Take Al4SbAs3 (P-43m). Which biaxial strain in the (001) plane gives it a volume per atom of 24.52 Å³, to within 0.03 Å³? We'll find out by running PET-MAD-S 1.6 in UPET. The choices are 0, +0.75, +1.5 and +2.25 %. Those are the only settings we can run.

Let's begin at +0.75 %. We get 24.69 Å³. So far the value is too high. We know that stretching a crystal usually gives it more volume. So the next setting is 0 %. It gives 24.52 Å³. That is within the tolerance. We stop here.